# Which of the crystals of space group R3m that contain nitrogen has the wanted elastic constant C11

The task is to pick from 15 crystals of space group R3m that contain nitrogen the one whose elastic constant C11 is 82.9 GPa, to within 10.0 GPa. Each candidate in turn is calculated with PET-OMAD-S, using UPET 0.3.1. Earlier calculations give the formation energy of each candidate:

```json
[
  {"candidate": "CaSnPN", "formation energy (eV/atom)": -0.39},
  {"candidate": "TiMoN2", "formation energy (eV/atom)": -0.91},
  {"candidate": "Hf2Ti2C3N", "formation energy (eV/atom)": -1.22},
  {"candidate": "MgSnN2", "formation energy (eV/atom)": -0.34},
  {"candidate": "YSc4In2N7", "formation energy (eV/atom)": -1.39},
  {"candidate": "Sc2AlIn2N5", "formation energy (eV/atom)": -0.98},
  {"candidate": "B5P3N2", "formation energy (eV/atom)": -0.34},
  {"candidate": "ZrMoCN", "formation energy (eV/atom)": -0.85},
  {"candidate": "Ga4In3N7", "formation energy (eV/atom)": -0.28},
  {"candidate": "B2PN", "formation energy (eV/atom)": -0.38},
  {"candidate": "Hf3CN", "formation energy (eV/atom)": -1.25},
  {"candidate": "Ga2In2AsN3", "formation energy (eV/atom)": -0.11},
  {"candidate": "Ga2In5N7", "formation energy (eV/atom)": -0.12},
  {"candidate": "InBN2", "formation energy (eV/atom)": 0.04},
  {"candidate": "ZrNb2Si2N5", "formation energy (eV/atom)": -0.93}
]
```

In crystals of space group R3m that contain nitrogen, a higher formation energy tends to come with a lower elastic constant C11. Earlier results show this, and it steers the next pick.

ZrNb2Si2N5 is tried first. Its elastic constant C11 is 395.8 GPa. This lies above the target. We move to a higher formation energy and pick Ga2In2AsN3 (−0.11 eV/atom). It gives 164.9 GPa. The value is too high. Next comes InBN2, whose formation energy is higher, at 0.04 eV/atom. It gives 83.4 GPa. This crystal fits. No further candidate is needed.